**Which pressure gives Sn (I4_1/amd) the Fermi velocity I wanted**

I searched for the pressure at which the Fermi velocity of Sn (I4_1/amd) comes to 13.18 ×10⁵ m/s, with a tolerance of 0.02 ×10⁵ m/s, running LDA+SOC in VASP. Keep in mind that I can only compute at 0, 1, 2 and 3 GPa.

First I tried 0 GPa. That gives 12.87 ×10⁵ m/s.

A run at one limit of the range gave a value that is too low. The search can only move inward from there. Next comes 1 GPa, with a result of 13.04 ×10⁵ m/s.

The straight line through the last two results hits the target around 1.8 GPa. The closest setting is 2 GPa, and that gives 13.18 ×10⁵ m/s.

That meets the target within the tolerance, after three runs.